At which share of Ti replaced by Zr does MgTi2O5 (Cmcm) have a maximum zone-centre vibration frequency of 750.91 cm⁻¹, within 3.00 cm⁻¹? Calculations with HSE06 in the unnamed code provide the answer. We cannot choose the setting freely, because runs are possible only at 0, 25, 50, 75 and 100 %.

We start at 50 % and obtain 769.48 cm⁻¹. This value lies above the target. One run alone does not tell us in which direction to go, so we try 100 % next and obtain 736.51 cm⁻¹.

Drawing a straight line through the last two results, we expect the target near 78 %. We run the closest available setting, 75 %, and obtain 750.77 cm⁻¹. With this value inside the tolerance, the search is complete after three runs.